For ZrS2 (CdI2 type), the goal is a static permittivity of 38.0 within 0.1, and the biaxial strain in the (0001) plane that gives it is sought through PBE+D3(BJ) calculations in VASP 6.6.1. The available settings were limited to -1.5, -1, -0.5 and 0 %.

A first run is made at 0 % and gives 36.7. With the first setting already at the limit of the range and its result too low, every remaining candidate lies on one side. Next in line is −0.5 %, with a result of 36.9.

Since the value moved toward the target without reaching it, the setting is pushed on to −1 %. The result is 37.4. From a linear estimate through the last two runs, the target lies near −1.60 %, so the next run is at −1.5 %, the closest setting available. It gives 38.0. Here the target of 38.0 is met within the tolerance, after four runs in total.

The complete set of runs, in the order in which they were made, is given in the table below.

| strain (%) | static relative permittivity |
|---|---|
| 0 | 36.7 |
| −0.5 | 36.9 |
| −1 | 37.4 |
| −1.5 | 38.0 |